Question: at which biaxial strain in the (100) plane does the volume per atom of TaNb2VO10 (Amm2) reach 16.9 Å³, within 0.1 Å³? Calculations with PBEsol in VASP are used to find out. Runs can be done only at -1, 0, +1 and +2 %.

First run at -1 %: 16.0 Å³. Stretching a crystal usually gives it more volume. With the value too low, that points to +1 % as the next setting. Result: 16.6 Å³.

The last two runs, joined by a straight line, put the target near +2.0 %. Next is +2 %, the nearest available, with 16.9 Å³. That is within the tolerance of the target, so the search stops here.

Each run from the steps above appears here in sequence.

\begin{tabular}{lr}
\hline
strain (\%) & volume per atom (Å³) \\
\hline
-1 & 16.0 \\
1 & 16.6 \\
2 & 16.9 \\
\hline
\end{tabular}